The search covers 13 crystals that contain indium and looks for a formation energy of −0.770 eV/atom, allowing 0.040 eV/atom. Candidates are calculated singly with revPBE, using SIESTA. The table below lists the mean nearest-neighbour distance of each candidate, as known from earlier calculations.

```
candidate    structure  mean nearest-neighbour distance (Å)
Y2AlInN4          Pmm2                               2.2753
Al3InN4           Pmmm                               2.0724
TaVIn2O8          Amm2                               1.8528
InTl              R-3m                               3.5087
ScInN2            R-3m                               2.3027
InCd2N            Cmcm                               2.4996
AlIn4As2N3         R3m                               2.2671
In3CuAu2Sn6      P-3m1                               2.8927
YIn2N3           P-3m1                               2.4067
InCu6Sn         P4/mmm                               2.7630
GaInS3             R3c                               2.4702
InAu2         P6_3/mmc                               2.8691
NaInO           P4/mmm                               2.3483
```

In earlier results for crystals that contain indium, crystals whose mean nearest-neighbour distance is larger mostly have a formation energy that is higher, which serves as a guide for the selection.

Starting the search, YIn2N3 is calculated first and gives −0.417 eV/atom. With the last result too high, Al3InN4 is chosen next for its smaller mean nearest-neighbour distance of 2.0724 Å. Its calculation gives −0.725 eV/atom. From the last two points, a linear estimate suggests a mean nearest-neighbour distance of roughly 2.0236 Å. The candidate nearest to this is TaVIn2O8, with 1.8528 Å, and its result is −2.119 eV/atom. After three runs, the workflow stops without a crystal that meets the target of −0.770 eV/atom. The results and the search rule both point to a mean nearest-neighbour distance between 1.8528 Å and 2.0724 Å, but no candidate left untried lies there. Of the crystals computed, Al3InN4 came nearest, with −0.725 eV/atom.